At which pressure does the lattice parameter a of Mg2SiO4 (I4/mmm) come to 3.4712 Å, within 0.0030 Å? We determine this with rigid-ion Morse in LAMMPS. The available settings are 0, 2.5, 5 and 10 GPa, and no others.

Our first run uses 2.5 GPa and returns 3.4879 Å. So far the result is too high, and pressure usually shortens the lattice parameters. The search therefore continues with 10 GPa and obtains 3.4433 Å. A straight line through the last two runs reaches the target at about 5.3 GPa. The nearest available setting is 5 GPa, and it gives 3.4719 Å. This lies within the tolerance of the target, so the search ends.

The runs described so far appear in the following table in the order of their completion.

```
pressure (GPa)   a (Å)
2.5             3.4879
10              3.4433
5               3.4719
```